### Setting the minimum direct gap of Si3Sn9O16 (C222) through the biaxial strain in the (001) plane

For Si3Sn9O16 (C222), we look for the biaxial strain in the (001) plane giving a minimum direct gap of 0.6 eV, accepting results within 0.1 eV. The calculations use PBEsol in the unnamed plane-wave code. Runs are possible at -3, -1.5, 0, +1.5 and +3 % and at no other setting.

Starting at 0 % gives a value of 1.1 eV.

The result exceeds the target. To establish the direction, a further run is made at -1.5 %, returning 0.9 eV.

A linear estimate from the last two results puts the target at roughly -3.7 %, so the next run is at -3 %. It gives 0.6 eV.

With this value inside the tolerance, the workflow finishes.